Which share of Si replaced by Ge brings the lattice parameter a of Si2N2O (Cmc2_1) to 8.9735 Å? We accept results within 0.0200 Å. Each run is done with CP2K at the PBE level. Runs can be done at 0, 25, 75 and 100 % and nowhere else. Any answer has to come from one of these settings.

At 100 %, the first calculation gives 9.4627 Å.

Run one sat at the edge of the available settings. The value it gave was too high. So the search can only move one way from here. Next up is 75 %, which gives 9.3401 Å.

Drawing a straight line through the last two results gives about 0 %. The next run is at 0 %, the nearest option. The result is 8.9681 Å.

That is within the tolerance of the target. The search ends here.